### Reaching a target lattice parameter c in ZnCd3Pb2Se6 (P4/mmm) by adjusting the pressure

Which pressure gives ZnCd3Pb2Se6 (P4/mmm) a lattice parameter c of 16.8397 Å, within 0.0080 Å? Calculations with PET-OMAD-S, carried out in UPET, settle this. No settings other than 0, 0.5, 1, 1.5 and 2 GPa can be run.

The first setting tried is 0 GPa. It gives 16.9159 Å. So far the value is too high. The relevant fact is that pressure usually shortens the lattice parameters. Accordingly, 0.5 GPa is tried next. Its result is 16.8760 Å.

A linear estimate from the last two results points to about 0.95 GPa. The closest setting that can be used is 1 GPa. It yields 16.8374 Å. The target of 16.8397 Å is thus met within the tolerance. The search ends after three runs.